# The band gap of MgO (rock salt) as a function of the pressure

Calculations with VASP 6.6.1, using G0W0@PBE, are employed to determine the pressure at which the band gap of MgO (rock salt) equals 7.60 eV to within 0.03 eV. The geometries used here are those obtained from an earlier relaxation with PBEsol. Calculations are, however, available only at 0, 3, 6 and 9 GPa, so the answer must be drawn from these settings alone.

A first calculation at 0 GPa produces 7.16 eV.

At the extreme setting tried first, the value came out too low. This leaves only the settings on one side of it, and of these 6 GPa is the next to be tried, yielding 7.60 eV.

The target of 7.60 eV is thereby met to within the tolerance, and the search stops here.